It is to be determined at which biaxial strain in the (001) plane the volume per atom of Ta2VMoC4 (C2/m) reaches 10.25 Å³, within 0.02 Å³. This is answered by calculations with PBE in CP2K 2026.2. Runs are restricted to the settings -1, 0, +1 and +2 %.

Starting at 0 %, the first result is 10.41 Å³.

Because stretching a crystal usually gives it more volume and the current value is too high, −1 % is chosen for the next run. It yields 10.26 Å³. The search therefore ends, the target of 10.25 Å³ having been reached within the tolerance after two runs.